**Tuning PbZrO3 (P4mm) to a chosen volume per atom by varying the biaxial strain in the (001) plane**

This search asks which biaxial strain in the (001) plane gives PbZrO3 (P4mm) a volume per atom of 15.373 Å³, within 0.010 Å³. The calculations are done with MACE-MPA-0 in MACE 0.3.16. Runs can be done at -0.75, 0, +0.75 and +1.5 %, but not at any setting in between or beyond.

The search begins at 0 %, with a result of 15.192 Å³. The current result is too low. Given that stretching a crystal usually gives it more volume, the setting +0.75 % is the sensible next step, and it yields 15.270 Å³. A linear estimate from the last two runs points to about +1.74 %. We use +1.5 %, the nearest setting we can run, and obtain 15.367 Å³. This lies within the tolerance, and we stop here after three runs.